Search for the strain along [010] under uniaxial stress that gives Si5Ge (Pmma) a target volume per atom

The question is at which strain along [010] under uniaxial stress the volume per atom of Si5Ge (Pmma) reaches 20.523 Å³, within 0.020 Å³. Calculations with PET-MAD-S 1.6 in UPET answer it. Only the settings -2.4, -1.6, -0.8 and 0 % are available for runs.

The search starts at -1.6 %. The result is 20.371 Å³. The current value is too low. It is known that stretching a crystal usually gives it more volume. The next setting is chosen on that basis. The run uses 0 %. It gives 20.558 Å³. One result is above the target and one below, at -1.6 % and 0 %. The next setting, -0.8 %, lies between them. It gives 20.463 Å³. The search ends without a match. The target, 20.523 Å³, falls between the results for -0.8 % and 0 %. These two settings are adjacent. Neither lies within the tolerance. The best result is 20.558 Å³, obtained with 0 %. Interpolating linearly gives about -0.29 %.